Matching a wanted Debye temperature within a set of crystals that contain chlorine

Which of 12 crystals that contain chlorine has a Debye temperature of 128 K, within 8 K? We calculate the Debye temperature for one candidate at a time, with PBE in GPAW. For each candidate, earlier calculations provide the volume per atom. The following table collects them.

```
candidate    structure  volume per atom (Å³)
Na3ICl2          P-3m1                26.687
Na2Li4CdCl8     I4/mmm                21.026
NaLi5CdCl8        Immm                19.926
Cs2SnCl6         Fm-3m                34.146
Li2BrCl         P4/mmm                19.050
CsKSnCl6         F-43m                31.908
Mg4PCl5          P-62m                25.046
Cs2MoCl6         Fm-3m                32.586
Na3BrCl2         P-6m2                24.695
Ag4I3Cl          Pm-3m                27.693
Li6NiCl8         Fm-3m                18.077
Cs2ReCl6         Fm-3m                32.715
```

The volume per atom helps us here. In earlier results for crystals that contain chlorine, crystals with a larger volume per atom mostly had a lower Debye temperature. Our first choice is Na2Li4CdCl8. The calculated Debye temperature is 268 K. This lies above the target. So we move to a larger volume per atom. CsKSnCl6 has 31.908 Å³ and gives 125 K. The result is close enough to 128 K, and the search stops here.